A volume per atom of 17.9 Å³, with a tolerance of 0.7 Å³, is to be found among 12 crystals of space group P-3m1. Each candidate is calculated separately with PBE in VASP 6.6.1.

The following table lists the mean atomic mass of the candidates, which is known beforehand.

```
candidate  mean atomic mass (u)
Li3ZrN2                    23.3
Si4Sn                      46.2
Sn5H                       99.1
Hf3SnS8                    75.9
Ru2C3                      47.6
Zn2SnN3                    48.6
NbC7                       22.1
HfSi2O6                    36.7
Ga3Cl2                     56.0
Ag                        107.9
Co3C2                      40.2
SnBi5O2                   149.5
```

Previous results on crystals of space group P-3m1 were used as a guide. For these, a higher mean atomic mass has mostly been accompanied by a larger volume per atom.

For SnBi5O2, taken as the first candidate, 25.9 Å³ is obtained. The value is too high. A candidate with a lower mean atomic mass, Ag at 107.9 u, was calculated next and yields 17.8 Å³. With the target of 17.9 Å³ matched within tolerance, the search ends at this crystal after two runs.